Searching crystals that contain nitrogen for a chosen Young's modulus

This search goes through 13 crystals that contain nitrogen to find one with a Young's modulus of 341 GPa, within 10 GPa. The Young's modulus is calculated with PET-MAD-S 1.6 in UPET, one candidate at a time.

From earlier calculations we already know the formation energy of each candidate. The table lists them.

| candidate | formation energy (eV/atom) |
|---|---|
| Al2Ga3InAs2N4 (P1) | -0.554 |
| HfNb2WN4 (P-6m2) | -1.151 |
| SiGeSnN4 (Pm) | -0.323 |
| AlGa2AsN4 (Pm) | -0.432 |
| AlIn4Sb3N2 (R3m) | 0.141 |
| Sc5InN6 (C2/m) | -1.842 |
| AlGaIn4N6 (P3m1) | -0.382 |
| Sc3Al2N5 (C2/m) | -1.829 |
| Ti2NbVN4 (C2/m) | -1.585 |
| Hf4AlN3 (P6_3/mmc) | -1.543 |
| Nb2V2N5 (Cm) | -1.182 |
| TiMoN2 (P-3m1) | -1.152 |
| Y3Al2InN6 (Cm) | -1.345 |

For crystals that contain nitrogen, earlier results show a common pattern: when the formation energy is higher, the Young's modulus is mostly lower. Let's use that to pick candidates.

We begin with Y3Al2InN6. Its calculated Young's modulus is 151 GPa.

This is too low, so a crystal with a lower formation energy is taken next: Sc5InN6, with -1.842 eV/atom. It gives 347 GPa.

This crystal matches the target, which ends the search after two runs.